Using PBE in Quantum ESPRESSO, we calculate the effective hole mass of 12 crystals of space group P3m1 one by one until one reaches 0.36 mₑ within 0.02 mₑ. Each candidate already has a calculated minimum direct gap, shown in the table.

| candidate | minimum direct gap (eV) |
|---|---|
| AlGa2P3 | 1.8 |
| YScGaN3 | 1.8 |
| Zn2Be2SeS3 | 2.1 |
| AlIn5P6 | 0.7 |
| Al5InN6 | 1.5 |
| InBN2 | 0.8 |
| Cs3SbAsCl9 | 2.5 |
| MgZn2Se3 | 1.4 |
| YAl3B2N6 | 2.5 |
| Si5SnC6 | 2.4 |
| Al6SbAs2P3 | 0.4 |
| Al2AsP | 1.8 |

The choice follows a trend in earlier results for crystals of space group P3m1: a larger minimum direct gap usually comes with a larger effective hole mass. For YScGaN3, the first candidate, we obtain an effective hole mass of 0.64 mₑ. The result exceeds the target. We therefore pick MgZn2Se3, whose minimum direct gap is smaller at 1.4 eV, and obtain 0.35 mₑ. It is the crystal the search is after, so no further candidate is checked.